A series of PBE calculations with the unnamed code was used to identify the strain along [0001] under uniaxial stress at which the uniaxial stress of GaInS3 (R-3) comes to -0.627 GPa, within 0.200 GPa. Calculations are available only at the following settings: -1.5, -0.75, +0.75 and +1.5 %.

We began at +0.75 %, which yields 0.760 GPa. Because more stretching needs more tensile stress, a value that is too high indicates on which side the target lies. The next run was therefore made at -1.5 % and yielded -1.524 GPa.

A straight line through the last two runs reaches the target at about -0.62 %. The nearest available setting, -0.75 %, gives -0.762 GPa. The search concludes at -0.75 %, whose value of -0.762 GPa meets the target.